# Selecting a crystal from indium-doped crystals by its change in volume per atom

This part of the report searches 10 indium-doped crystals for one with a change in volume per atom of 2.5 %, within 0.1 %, and the change in volume per atom of each candidate is calculated in turn with PET-OMat-S in UPET 0.3.1. The table below gives the distance to the site's neighbours for each candidate, taken from earlier calculations.

```
candidate,crystal structure,defect,mean distance to neighbours (Å)
Cu2GeO4,I4_1/amd,"In-doped, cell of 28 atoms",2.0841
Al4GaN5,R3m,"In-doped, cell of 40 atoms",2.0970
Zn2SiO4,I-42d,"In-doped, cell of 28 atoms",2.0752
Zn2SiGeAs4,I-4,"In-doped, cell of 32 atoms",2.6101
Hg4Te3Se,P-43m,"In-doped, cell of 32 atoms",2.8243
LuRu2Si2,I4/mmm,"In-doped, cell of 25 atoms",2.6033
Ba3LiN,P6_3/mmc,"In-doped, cell of 30 atoms",4.1456
Ti2Si3C5,P3m1,"In-doped, cell of 30 atoms",2.2143
SnSiO4,P-42_1m,"In-doped, cell of 24 atoms",2.1280
BaTiO3,P6_3/mmc,"In-doped, cell of 30 atoms",2.1604
```

Previous results for indium-doped crystals reveal a tendency for a larger distance to the site's neighbours to accompany a smaller change in volume per atom, and the candidates were chosen with this in mind. The search begins with In-doped Ba3LiN, for which the calculation gives −2.0 %. The result is too low, which points to a smaller distance to the site's neighbours. The next candidate is therefore In-doped LuRu2Si2, with a distance to the site's neighbours of 2.6033 Å, and it gives 3.0 %. The last two results give a straight line that reaches the target at a distance to the site's neighbours of roughly 2.7575 Å, and In-doped Hg4Te3Se, whose distance to the site's neighbours of 2.8243 Å is nearest among those left, gives 0.5 %. A linear estimate from the last two results places the target near a distance to the site's neighbours of 2.6475 Å. Among the candidates left, In-doped Zn2SiGeAs4 is closest at 2.6101 Å, and its result is 2.1 %. Over four runs, no crystal with the desired properties turned up. According to the guiding rule and the values computed along the way, the distance to the site's neighbours of the wanted crystal ought to lie between 2.6033 Å and 2.6101 Å, but none of the remaining candidates does. The nearest value we reached was In-doped Zn2SiGeAs4's, at 2.1 %.